We determine, through calculations with r2SCAN in the unnamed code, the pressure at which the density of V5CN4 (R-3m) equals 6.229 g/cm³ within 0.008 g/cm³. Only the settings 0, 3, 6 and 9 GPa were available for the calculations, and any answer must be drawn from them.

Starting at 6 GPa, the calculation returns 6.281 g/cm³.
The value so far was too high. Because pressure raises the density, the next run used 3 GPa, which gave 6.227 g/cm³.
This lies within the tolerance, so the search ends here.
Between the calculated points, a value of exactly 6.229 g/cm³ would correspond to about 3.11 GPa.